The biaxial strain in the (001) plane at which SnPbO2 (P4mm) reaches a desired maximum zone-centre phonon frequency without LO shift

To find where the maximum zone-centre phonon frequency without LO shift of SnPbO2 (P4mm) comes to 478.5 cm⁻¹, within 4.0 cm⁻¹, we vary the biaxial strain in the (001) plane and calculate each setting with PBE+D3(BJ) in VASP. We can compute the crystal only at -4.5, -3, -1.5 and 0 %.

The first run, at -1.5 %, gives 454.4 cm⁻¹.

The value falls short, but a single point gives no direction. A second run at -3 % yields 480.7 cm⁻¹.

That meets the target of 478.5 cm⁻¹ within the tolerance, so no further runs are needed.

Interpolating between the runs, exactly 478.5 cm⁻¹ would fall at about -2.87 %.